Which of the films that contain silicon has the wanted minimum direct gap

The task is to find, among 10 films that contain silicon, one with a minimum direct gap of 2.44 eV, give or take 0.10 eV. Each candidate is calculated in turn with PBE in GPAW 26.7.0.

For each candidate, the mean nearest-neighbour distance comes from earlier calculations. They are listed below.

```
candidate          crystal structure                    film  mean nearest-neighbour distance (Å)
ZnSiAsP(11-20)                     –  8 Å, As at the surface                                2.321
HfSiO4(001)                   P2_1/c                   7.5 Å                                1.808
SiS2(110)                      I-42d                  10.0 Å                                2.099
SiSe2(110)                     I-42d                   8.0 Å                                2.232
BeSiN2(110)                    I-42d                   8.6 Å                                1.711
Si5SnC6(10-10)                  P31m                   9.5 Å                                1.864
CaMgAl4Si4(11-20)                  –  8 Å, Mg at the surface                                2.569
TiSiC2(11-20)                 P6_3mc                   6.4 Å                                1.877
Si2SeO3(0001)                      –  7 Å, Se at the surface                                1.711
ZnSiN2(11-20)                   P3m1                   6.2 Å                                1.767
```

Among films that contain silicon, a larger mean nearest-neighbour distance usually goes with a smaller minimum direct gap. The search uses this as a guide.

Starting with HfSiO4(001), we get 3.18 eV. That is too high, so the next candidate should have a larger mean nearest-neighbour distance. The choice is SiS2(110), whose mean nearest-neighbour distance is 2.099 Å. It gives 2.48 eV. This crystal matches 2.44 eV closely enough. The search is over.